**Selecting from crystals that contain silicon by bulk modulus**

Using UPET 0.3.1 with PET-OMAD-S, the workflow calculates the bulk modulus of 11 crystals that contain silicon one by one until it finds a value of 127.74 GPa, within 5.00 GPa. As a starting point, the workflow draws on earlier calculations of the volume per atom, listed here for every candidate.

| candidate | volume per atom (Å³) |
|---|---|
| HfSi3Ge2N8 (Pm) | 11.9 |
| HfV4Si3 (I4/mcm) | 13.8 |
| ZrTi2Ta2Si5 (R3m) | 16.7 |
| Si3Sn2C5 (R3m) | 12.5 |
| Si3Ge3Sn2 (P3m1) | 24.3 |
| YNbBe2SiGe (P3m1) | 14.9 |
| Ta3SiB2 (P-3m1) | 13.5 |
| Si7C (P-4m2) | 17.2 |
| YNbSi4 (Amm2) | 16.8 |
| HfSiGeN4 (Pm) | 12.9 |
| Si4Ge7Sn5 (P3m1) | 25.4 |

For crystals that contain silicon, a larger volume per atom has mostly been found together with a lower bulk modulus in earlier results. The search uses this to decide which candidate to calculate next. Starting the search, YNbSi4 is calculated first and gives 117.85 GPa. With the last result too low, YNbBe2SiGe is chosen next for its smaller volume per atom of 14.9 Å³. Its calculation gives 124.57 GPa. This crystal satisfies the target within the tolerance, which ends the search after two runs.